# Search over strain along [0001] under uniaxial stress for a target mean nearest-neighbour distance in Cd6TeSe5 (R3)

The question is at which strain along [0001] under uniaxial stress the mean nearest-neighbour distance of Cd6TeSe5 (R3) reaches 2.6561 Å, within 0.0004 Å. Calculations with PBEsol in VASP answer it. Runs are available only at 0, +1, +2 and +3 %.

At 0 %, the first run gives 2.6500 Å.

The last result was too low. The next setting was chosen on the side indicated by a known effect. That effect is that stretching a crystal usually moves its atoms apart. With +1 %, the value is 2.6535 Å.

The last two runs, joined by a straight line, point to about +1.7 %. The next run is at +2 %, the nearest setting. It gives 2.6560 Å.

The target of 2.6561 Å is reached within the tolerance. The search ends here after three runs.